The question addressed here was at which pressure the volume per atom of Zr4Pt7Ge6 (Im-3m) would equal 16.16 Å³ to within 0.04 Å³. It was answered with PBEsol calculations in VASP 6.6.1. The grid of settings comprised 0, 2.5, 5 and 10 GPa only.

Starting at 0 GPa, we obtained 16.61 Å³. The value obtained so far was too high. Since pressure lowers the volume per atom, the next run used 2.5 GPa, which gave 16.39 Å³. According to a linear estimate based on the last two runs, the target lay at about 5.1 GPa. The next run was therefore made at 5 GPa, giving 16.18 Å³. The value was within the tolerance, and the search was complete after three runs.